Here the aim is to find, among 8 crystals of space group Fm-3m, one with an effective hole mass of 0.43 mₑ, within 0.04 mₑ. The calculations use PBE in CP2K and cover one candidate at a time. These calculations start from structures relaxed with PBEsol. The table below lists the minimum direct gap of each candidate. These values come from earlier calculations.

| candidate | minimum direct gap (eV) |
|---|---|
| Sr2HfPbO6 | 2.799 |
| KNa2TlF6 | 3.731 |
| Ca6SnO8 | 3.254 |
| Ti2SnPbO6 | 1.242 |
| Ca2ZrPbO6 | 2.965 |
| HfTiPb2O6 | 2.485 |
| ZrSn2PbO6 | 1.739 |
| LaScAl2O6 | 1.756 |

For crystals of space group Fm-3m, a larger minimum direct gap mostly goes with a larger effective hole mass. The search uses this as a guide.

The search starts with Ca2ZrPbO6. It gives 1.35 mₑ.

This is too high. So the next candidate should have a smaller minimum direct gap. It is ZrSn2PbO6, with a minimum direct gap of 1.739 eV. It gives 0.45 mₑ.

The value is close enough to 0.43 mₑ. This crystal is therefore the answer.